The density across crystals that contain sulfur and the search for a match

Among 14 crystals that contain sulfur, we look for one with a density of 5.320 g/cm³, within 0.200 g/cm³, calculating the density with r2SCAN in VASP for one candidate at a time.

The table below gives the mean atomic mass of each candidate, which is known beforehand.

```
candidate	mean atomic mass (u)
MgAlGaS4 (R3m)	35.6
AlAsS4 (I-4)	38.4
MgHg2Se2S (P3m1)	102.6
Mg6TeSe3S2 (P3m1)	47.9
GeS2 (P4_12_12)	45.6
CdCu2SnSe2S2 (Amm2)	72.5
CoPd3Te2S2 (P3m1)	87.2
ZrTi3S8 (C222)	40.9
Hg4SeS3 (P3m1)	122.2
PtSnS4 (P-4m2)	73.7
PdPt3S4 (Fmmm)	102.5
Ge8Se5S3 (C2/m)	67.0
Cu2HgSnS4 (I-42m)	71.8
Tl3AsS3 (R3m)	112.0
```

In earlier results for crystals that contain sulfur, candidates with a higher mean atomic mass mostly also had a higher density, so we let the mean atomic mass steer the search.

The first candidate is MgAlGaS4, with a density of 2.903 g/cm³. To bring the result up, we pick a crystal with a higher mean atomic mass, namely Ge8Se5S3 (67.0 u), and obtain 5.258 g/cm³. That result lies within the tolerance, which makes this crystal the one sought. The search took two runs in total.